## Finding a wanted Young's modulus among crystals that contain nitrogen

The aim is to find which of 9 crystals that contain nitrogen has a Young's modulus of 222 GPa, within 7 GPa. The Young's modulus is calculated with PET-OMat-S in UPET, one candidate at a time.

Earlier calculations give the formation energy of each candidate, as listed in the following table.

| candidate | structure | formation energy (eV/atom) |
|---|---|---|
| MgSnN2 | P-4m2 | −0.3846 |
| Hf2TaWN2 | P4mm | −0.4838 |
| Al2In3BN6 | P31m | −0.3528 |
| GaN | zinc blende | −0.5160 |
| Ta5NbC2N4 | Imm2 | −0.8960 |
| Ti4NbN5 | Immm | −1.6080 |
| MnMoN | P2/c | −0.2374 |
| Al2Ga3InN6 | C2/m | −0.3198 |
| Lu3InN4 | P4/mmm | −1.3905 |

Among crystals that contain nitrogen, a higher formation energy has mostly gone with a lower Young's modulus in earlier results, and the search makes use of this. For the first candidate, Ta5NbC2N4, the calculated Young's modulus is 428 GPa. This is too high, so the next candidate should have a higher formation energy: MnMoN, with −0.2374 eV/atom. It gives 225 GPa. This crystal meets the target of 222 GPa within the tolerance, and the search ends after two runs.